### Finding the biaxial strain in the (001) plane at which ZrHf2TiN4 (Cm) reaches a set strain normal to the plane

Calculations with PET-OMat-S in UPET 0.3.1 determine at which biaxial strain in the (001) plane the strain normal to the plane of ZrHf2TiN4 (Cm) reaches -0.5 %, to within 0.1 %. The accessible settings are limited to -1.6, -0.8, +0.8 and +1.6 %.

Starting at -1.6 %, the value is 1.2 %. So far the result is too high. Because a crystal that is stretched in a plane usually gets thinner across it, the search moves to +0.8 %. The result there is -0.6 %. This is within the tolerance, so the search ends.